## Band gap screening across crystals that contain oxygen

Question: which of 12 crystals that contain oxygen has a band gap of 6.487 eV, within 0.100 eV? The band gap is calculated with optB86b-vdW in VASP, one candidate at a time.

Each candidate is listed with its mean atomic mass, which is already known.

```
candidate         structure  mean atomic mass (u)
Cd3HgO4               Pm-3m                 75.23
SrZrO3     cubic perovskite                 45.37
CaTiO3     cubic perovskite                 27.19
LiAgB2O4                I-4                 25.05
CO2                    Cmce                 14.67
CdO               rock salt                 64.20
TcO2               P4_2/mnm                 43.00
SiGePb2O8              Cmm2                 53.59
Sr2TiSnO6              Pmm2                 43.78
SnPbO3                 P4mm                 74.78
ZrNbO4                 R-3m                 41.35
Ca2ZnO3               P-6m2                 32.26
```

The selection uses a trend seen in earlier results for crystals that contain oxygen: a higher mean atomic mass mostly comes with a smaller band gap. Starting with CdO gives 0.000 eV. Too low. Moving to a lower mean atomic mass, CO2 (14.67 u) is calculated next and gives 6.493 eV. This is within the tolerance of the target, so this crystal is the one sought.